## Screening crystals that contain germanium for a target density

Which of 12 crystals that contain germanium has a density of 6.055 g/cm³, within 0.100 g/cm³? We calculate the density with LDA in SIESTA 5.4.2, one candidate at a time.

We already know the mean atomic mass of all candidates. They are listed below.

| candidate | structure | mean atomic mass (u) |
|---|---|---|
| GeBi2Te2S2 | R3m | 115.7 |
| Al4GeC2 | R3m | 29.2 |
| CdSiGe2Te5 | P3m1 | 102.6 |
| GeSe | P6_3mc | 75.8 |
| Ge2SnPb3C2 | P3m1 | 113.7 |
| GeSnSe4 | P2/m | 84.5 |
| GePbCS | R3m | 81.0 |
| Ge2BiSb3Te8 | Cm | 124.3 |
| ZnCdGeO4 | Imma | 44.9 |
| GeSn2C | P3m1 | 80.5 |
| SiGe5Sn2 | P3m1 | 78.6 |
| Zr3Ta3Ge2C4 | P3m1 | 84.2 |

To choose the next candidate, we use a trend seen in earlier results for crystals that contain germanium: those with a higher mean atomic mass mostly have a higher density.

Starting with Ge2BiSb3Te8, we get a density of 7.102 g/cm³. The value is too high, so we choose CdSiGe2Te5, which has a lower mean atomic mass of 102.6 u. The calculation gives 6.605 g/cm³. A linear estimate gives a mean atomic mass of about 78.6 u for the target. The nearest remaining candidate is SiGe5Sn2 (78.6 u), which gives 5.202 g/cm³. A straight line through the last two results puts the target at a mean atomic mass of about 93.2 u. Of the remaining candidates, GeSnSe4 (84.5 u) comes nearest, and it gives 6.076 g/cm³. This lies within the tolerance of the target, so we have found our crystal.